Our question: which of 14 crystals of space group Imma has a formation energy of -0.52 eV/atom, within 0.10 eV/atom? We calculate the formation energy for one candidate at a time, with r2SCAN in the unnamed plane-wave code.

Before we start, here is the mean nearest-neighbour distance of each candidate, taken from earlier calculations.

```
candidate  mean nearest-neighbour distance (Å)
ZrPtS4                                  2.4471
BaHfCr2O7                               1.9806
PtSnTe4                                 2.7470
FeCoSi4                                 2.3062
ZnCdSb2O7                               2.0124
LaLuZr2O7                               2.1370
ZnAlGaO4                                1.9323
YAl4                                    2.7750
AlCuW                                   2.5332
BaHfSn2O7                               2.1008
Ti2CdSi                                 2.7079
SnSeS                                   2.6298
PtSnS4                                  2.4261
TiCoCu                                  2.4817
```

For crystals of space group Imma, past results show a trend. When the mean nearest-neighbour distance is larger, the formation energy is mostly higher as well. We let this guide the search.

First up: Ti2CdSi. We get a formation energy of -0.26 eV/atom.

Since the value exceeds the target, the next candidate should have a smaller mean nearest-neighbour distance. This is SnSeS, at 2.6298 Å, which yields -0.46 eV/atom.

So this is the crystal that matches the target of -0.52 eV/atom. The search ends.